At which pressure does the lattice parameter c of TaVO5 (Cmcm) come to 6.9369 Å, within 0.0070 Å? Calculations with PBEsol, performed in VASP, are used to answer this. Only the following settings can be evaluated: 0, 2, 4 and 6 GPa.

The search begins at 0 GPa, which gives 7.0843 Å.

With the result too high, the next setting is chosen on the side indicated by physics: pressure usually shortens the lattice parameters. The run at 2 GPa returns 7.0375 Å.

The linear estimate based on the last two runs is approximately 6.3 GPa. The closest setting that can be used is 6 GPa, and it yields 6.9416 Å.

The result agrees with the target of 6.9369 Å within the tolerance, so no further runs are needed.